To find the pressure at which PbS (Cmcm) has a density of 7.97 g/cm³ within 0.06 g/cm³, runs at several settings are calculated with rev-vdW-DF2 in VASP 6.6.1. Calculations are available only at 0, 2, 4, 6 and 8 GPa.

A first run at 0 GPa yields 7.64 g/cm³. The value found up to this point is too low. Pressure raises the density, so the search moves to 4 GPa, where the result is 8.30 g/cm³. The last two runs, joined by a straight line, point to about 2.0 GPa. The nearest setting on offer is 2 GPa. It gives 8.01 g/cm³. Since the value is now within the tolerance, no further runs are needed. The search took three runs in all.